The aim is to find the pressure at which CsCl (CsCl type) has a minimum direct gap of 7.56 eV, to within 0.03 eV. Runs are made with G0W0@PBE in ABINIT 10.8.3. All structures used here come from an earlier relaxation with PBEsol. Only the following settings can be run: 0, 1.5, 3, 4.5 and 6 GPa.

At 0 GPa the result is 7.87 eV.

First run: extreme setting, value too high. Only the settings on one side remain, so 3 GPa comes next. Result: 7.54 eV.

Since this lies within the tolerance, the setting is accepted and the search ends.